**Adjusting the strain along [001] under uniaxial stress to set the volume per atom of Al2NiRu (P4/mmm)**

For Al2NiRu (P4/mmm), the goal is a volume per atom of 12.99 Å³ within 0.01 Å³, and PBE calculations in VASP are used to find the strain along [001] under uniaxial stress that achieves it. Because the runs could be performed only at -0.8, 0, +0.8 and +1.6 %, the search for the wanted value is restricted to these settings.

A first calculation at 0 % gives 12.90 Å³.
The value so far was too low. Because stretching a crystal usually gives it more volume, the next run used +0.8 %, which gave 12.94 Å³.
The straight line through the two latest points crosses the target at about +1.80 %, and the nearest available setting, +1.6 %, yields 12.99 Å³.
The value is therefore acceptable, and the search concludes after three runs in total.

Each run described in this section appears in the table below, arranged in the order in which it was made.

```
strain (%)  volume per atom (Å³)
0                          12.90
0.8                        12.94
1.6                        12.99
```